Task: find the biaxial strain in the (0001) plane at which GaInS2 (R3m) has an effective hole mass of 0.311 mₑ ± 0.006 mₑ, using LDA in GPAW. All crystal structures had been relaxed with PBE+D3(BJ) before these calculations. Calculations are limited to the settings -2, -1, 0, +1 and +2 %.

The run at 0 % comes first and returns 0.251 mₑ.

That is too low, and one run does not show which way to go, so a second run follows at -2 %: 0.309 mₑ. That meets the target 0.311 mₑ within the tolerance. Search complete after two runs.